Which of 11 crystals of three elements has a mean nearest-neighbour distance of 1.8188 Å, within 0.0300 Å? I calculate the mean nearest-neighbour distance with AM05 in Quantum ESPRESSO 7.5, one candidate at a time. The mean atomic mass of each candidate is already known and is listed below.

```
candidate  structure  mean atomic mass (u)
Ta6AuSb         Pm-3                   176
Ba2PCl          R-3m                    85
BiVO4       I4_1/amd                    54
Ca4TeSe3       Pm-3m                    66
NbMn2Al      Heusler                    57
Ca3SnO         Pm-3m                    51
BaTiS3          P4mm                    56
Al2Ni7Ge2      P-6m2                    55
Lu2SO2         P-3m1                    83
NbAlW2       Heusler                   122
In2BP3         I-4m2                    56
```

In earlier results for crystals of three elements, the mean nearest-neighbour distance mostly rises with the mean atomic mass, so a higher mean atomic mass points to a larger mean nearest-neighbour distance. I picked candidates on that basis.

The first candidate is Ca4TeSe3, with a mean nearest-neighbour distance of 3.0017 Å.

Too high, so next comes BiVO4 with a lower mean atomic mass of 54 u, giving 1.8298 Å.

This crystal meets the target of 1.8188 Å, which ends the search.